Goal of this workflow: a density of 6.53 g/cm³ (within 0.01 g/cm³) for HfTi3Si3Ge (Pm), reached by adjusting the biaxial strain in the (010) plane. Each run is a PET-OMAD-S calculation in UPET. The set of settings that can be run is fixed to -1.6, -0.8, 0, +0.8 and +1.6 %.

At 0 %, the first calculation comes out at 6.47 g/cm³.

We know that stretching a crystal usually lowers its density. With the current value too low, the workflow steps to −0.8 % and obtains 6.53 g/cm³. The result falls within the tolerance, which completes the search.